Effect of strain along [001] under uniaxial stress on the volume per atom of Mg2SiO4 (Imma), with a target value in view

The aim is to find the strain along [001] under uniaxial stress at which Mg2SiO4 (Imma) has a volume per atom of 9.882 Å³, to within 0.005 Å³. I use rigid-ion Morse in LAMMPS. I can run calculations only at the following settings: -1, -0.5, 0, +0.5 and +1 %.

The first run, at +1 %, gives 9.928 Å³.

My current result is too high, and stretching a crystal usually gives it more volume. I therefore chose 0 % and obtained 9.880 Å³.

It matches the target of 9.882 Å³ within the tolerance. Search complete.